To find which of 10 crystals of space group Pnma has a minimum direct gap of 5.445 eV within 0.100 eV, I calculated the candidates one by one with optB88-vdW in CP2K. Each candidate's mean nearest-neighbour distance was already available from earlier calculations. I list them here.

```
candidate  mean nearest-neighbour distance (Å)
CsI3                                    3.1988
GeO                                     1.9501
CaH2                                    2.2770
Li2O                                    1.9655
SnS                                     2.6893
SrCaSi                                  3.0996
BaH2                                    2.6660
SrH2                                    2.4692
MoO3                                    1.7756
BiSCl                                   2.7754
```

To choose among the candidates, I relied on earlier results for crystals of space group Pnma: in these, the minimum direct gap is mostly smaller where the mean nearest-neighbour distance is larger.

The first candidate is SrH2, whose minimum direct gap comes out as 4.017 eV.

Since the result falls short of the target, the next candidate has a smaller mean nearest-neighbour distance. I took Li2O (1.9655 Å) and obtained 5.508 eV.

With this result, the crystal meets the target value 5.445 eV, and no further candidates were needed.